## Matching a target substitution energy within rhenium-doped crystals

A substitution energy of 3.1 eV, within 0.2 eV, is sought among 13 rhenium-doped crystals. The substitution energy of each candidate is obtained separately from a PBEsol calculation in the unnamed code. The following table gives, for each candidate, the distance to the site's neighbours obtained in earlier calculations.

```
candidate,crystal structure,defect,mean distance to neighbours (Å)
RuSi,P2_13,"Re-doped, cell of 32 atoms",2.6945
TaInO4,P2/c,"Re-doped, cell of 24 atoms",1.9659
Mn3Al10,P6_3/mmc,"Re-doped, cell of 26 atoms",2.6388
Cu2ZnSnS4,I-4,"Re-doped, cell of 32 atoms",2.2203
ZnTe,zinc blende,"Re-doped, cell of 32 atoms",2.5677
ZnS,wurtzite,"Re-doped, cell of 48 atoms",2.2883
CrSi2,I4/mmm,"Re-doped, cell of 27 atoms",2.5357
InAs,zinc blende,"Re-doped, cell of 32 atoms",2.3830
Co,hcp,"Re-doped, cell of 36 atoms",2.4773
ZrHfWMo3,R3m,"Re-doped, cell of 24 atoms",2.6531
WN,WC type,"Re-doped, cell of 36 atoms",2.3160
SiO2,P4_2/mnm,"Re-doped, cell of 48 atoms",1.9433
Nb3W,Pmmm,"Re-doped, −0.8% biaxial strain in the (100) plane, cell of 32 atoms",2.7611
```

Among rhenium-doped crystals, a larger distance to the site's neighbours has generally gone together with a lower substitution energy in earlier results, which helps to decide which candidate to try.

The calculation for Re-doped RuSi, the first candidate, yields a substitution energy of 0.9 eV. To bring the result up, a crystal with a smaller distance to the site's neighbours is needed, and Re-doped CrSi2, with a distance to the site's neighbours of 2.5357 Å, gives 0.2 eV. The result for Re-doped CrSi2 moved away from the target, against the rule of thumb, so the distance to the site's neighbours is clearly not all that counts. The search continues nonetheless. Since the result lies below the target, the next candidate should have a smaller distance to the site's neighbours. The crystal Re-doped Cu2ZnSnS4, with 2.2203 Å, gives 3.1 eV. This result lies within the tolerance, and the crystal is the one sought.